The question here is at which strain along [100] under uniaxial stress the mean nearest-neighbour distance of PbTiO3 (P4mm) reaches 1.9843 Å, within 0.0006 Å. We answer it with r2SCAN calculations in VASP 6.6.1. The set of settings that can be run is fixed to -3.6, -2.4, -1.2 and 0 %.

We start at 0 % and get 1.9947 Å.

The result so far is too high. Since stretching a crystal usually moves its atoms apart, the next run moves to -1.2 %, which gives 1.9885 Å.

From the last two runs, a linear estimate lands at about -2.0 %. The closest setting we have is -2.4 %. There the value is 1.9846 Å.

That is close enough to 1.9843 Å, and the search ends after three runs.